Searching among crystals of space group C2/m for a target mean nearest-neighbour distance

The question here is which of 8 crystals of space group C2/m has a mean nearest-neighbour distance of 2.347 Å, within 0.030 Å. The mean nearest-neighbour distance is calculated for one candidate at a time with r2SCAN in the unnamed code.

Listed below is the mean atomic mass of each candidate, which is already known.

| candidate | mean atomic mass (u) |
|---|---|
| CdSn5S6 | 74.9 |
| Al2NiRh | 53.9 |
| Li2VO2F | 19.3 |
| La2SeNF | 78.0 |
| NbGaO4 | 37.8 |
| Ti3CN2 | 30.6 |
| Cd2As2O7 | 44.2 |
| Cs2BiSbTe4 | 138.4 |

Within crystals of space group C2/m, earlier results show that the mean nearest-neighbour distance is mostly larger where the mean atomic mass is higher. This tendency guides the selection.

First, CdSn5S6 is calculated, giving a mean nearest-neighbour distance of 2.746 Å. Since the value is too high, a crystal with a lower mean atomic mass is chosen next. This is Cd2As2O7, with 44.2 u, and it gives 1.781 Å. A straight line through the last two results puts the target at a mean atomic mass of about 62.2 u. Of the candidates left, Al2NiRh comes nearest at 53.9 u, and it gives 2.508 Å. After three runs, the search ends without a match. Going by the results so far and the rule that guided the search, the wanted crystal should have a mean atomic mass between 44.2 u and 53.9 u, yet none of the untried candidates falls in that range. The closest result was that of Al2NiRh, with 2.508 Å.